**Selecting from crystals that contain ruthenium by their maximum zone-centre phonon frequency without LO shift**

Among 12 crystals that contain ruthenium, which one reaches a maximum zone-centre phonon frequency without LO shift of 747.0 cm⁻¹ within 20.0 cm⁻¹? The maximum zone-centre phonon frequency without LO shift is calculated for a single candidate at a time, using PBE in the unnamed plane-wave code.

The following table summarises what earlier calculations tell us about the volume per atom of each candidate.

| candidate | volume per atom (Å³) |
|---|---|
| TiIr2RuO8 (Pmmm) | 10.8 |
| TaAlRu2 (P4/mmm) | 14.8 |
| RuWO4 (Cmmm) | 11.1 |
| TiTaNb5Ru7 (Amm2) | 15.8 |
| Sc2Ni3Ru3C2 (P-4m2) | 12.6 |
| InRuSn4 (I4/mcm) | 24.0 |
| TaRu (CsCl type) | 16.0 |
| RuP2 (Pnnm) | 14.7 |
| RuSb2 (Pnnm) | 21.9 |
| TiRuPb2O6 (P4/mmm) | 12.5 |
| SrRuO3 (I4/mcm) | 12.4 |
| AlRu (WC type) | 14.1 |

To choose the next candidate, we rely on a trend seen in earlier results for crystals that contain ruthenium: a larger volume per atom mostly comes with a lower maximum zone-centre phonon frequency without LO shift.

The first candidate is AlRu, and its maximum zone-centre phonon frequency without LO shift comes out as 376.6 cm⁻¹. To bring the result up, we choose TiIr2RuO8, whose volume per atom is smaller at 10.8 Å³. The calculation gives 738.0 cm⁻¹. This crystal meets the target of 747.0 cm⁻¹ within the tolerance, which ends the search after two runs.